Using vdW-DF-cx in SIESTA, the lattice parameter a of 12 crystals of space group C222 is calculated one at a time until one comes to 6.2760 Å, within 0.0500 Å.

The mean atomic mass of each candidate is already known and is listed below.

```
candidate  mean atomic mass (u)
CoCuSn8                   107.2
Si2GeO6                    25.0
TiGe2O6                    32.1
Si2SnO6                    30.1
NiAgSn8                   111.6
NiCuSn8                   107.2
NiAuSn8                   120.5
NiPdSn8                   111.5
CoAuSn8                   120.6
Ti2GeO6                    29.4
CoNiSn8                   106.7
CuAuSn8                   121.0
```

Earlier results for crystals of space group C222 show that those with a higher mean atomic mass mostly have a larger lattice parameter a, so I used that to guide the choice.

The first calculation, for CoCuSn8, gave 6.3868 Å.

Since the result is above the target, I moved to a lower mean atomic mass and took CoNiSn8 (106.7 u), which gave 6.3083 Å.

That matches the target of 6.2760 Å within the tolerance, so this is the crystal I was looking for. It took two runs to find it.